### BN (P6_3/mmc): finding the strain along [0001] under uniaxial stress that gives the wanted band gap

At what strain along [0001] under uniaxial stress does the band gap of BN (P6_3/mmc) reach 3.40 eV, within 0.01 eV? We answer this with non-SCC DFTB+LJ calculations in DFTB+ 25.1. The crystal structures were relaxed beforehand with a different method, rev-vdW-DF2. Only a fixed set of settings can be run: -2.4, -1.6, -0.8 and 0 %.

The first run, at -2.4 %, gives 3.29 eV. Since the first setting was at the end of the list and gave a value that is too low, the remaining settings all lie on one side. We take -0.8 %. The result is 3.37 eV. From the last two runs, a linear estimate puts the target at about -0.20 %. We take 0 %, the closest available. It gives 3.40 eV. The search ends here, after three runs, since this result meets the target within the tolerance.